# Selecting crystals that contain oxygen by transverse speed of sound

The target is a transverse speed of sound of 0.827 km/s, within 0.080 km/s, among 9 crystals that contain oxygen. Each candidate is calculated in turn with SevenNet-0+D3(BJ), using SevenNet.

Known values of the volume per atom from earlier calculations are collected for all candidates here.

```
candidate,volume per atom (Å³)
MgCdHgO3 (Cm),15.3
Sr2ZnTeO6 (C2/m),12.7
SrCaHf2O6 (P4/mmm),13.8
LuAl2GaO6 (C2/m),11.4
CaHfTiPbO6 (Pm),13.2
ScGaIn2O6 (R-3),11.9
Hg3PBrO4 (P2_13),16.9
Rb2KNb3O9 (P3m1),13.7
MgTiO3 (R3c),10.3
```

Within crystals that contain oxygen, earlier results link a larger volume per atom to a lower transverse speed of sound in most cases, which guides the choice of candidates.

The first candidate is MgCdHgO3, with a transverse speed of sound of 1.629 km/s. With the result too high, Hg3PBrO4 is chosen for its larger volume per atom of 16.9 Å³. It returns 0.820 km/s. That value meets the target of 0.827 km/s, so this crystal is the one looked for.